The question is at which strain along [100] under uniaxial stress the volume per atom of Zr2HfTiO8 (Pm) reaches 19.94 Å³. A tolerance of 0.01 Å³ is allowed. Calculations with PET-MAD-S 1.6 in UPET answer it. We can run the calculation at 0, +1.2, +2.4 and +3.6 %, and at no other setting.

A run at 0 % comes first. It returns 19.71 Å³. The value so far is too low. We know that stretching a crystal usually gives it more volume. The next setting is therefore +1.2 %. It gives 19.83 Å³. From the last two runs, a straight line gives about +2.3 %. We take +2.4 %, the nearest setting. It returns 19.91 Å³. This moved toward the target but did not reach it. The next setting is +3.6 %, beyond the last. It yields 19.94 Å³. The result is close enough to 19.94 Å³. No further run is needed.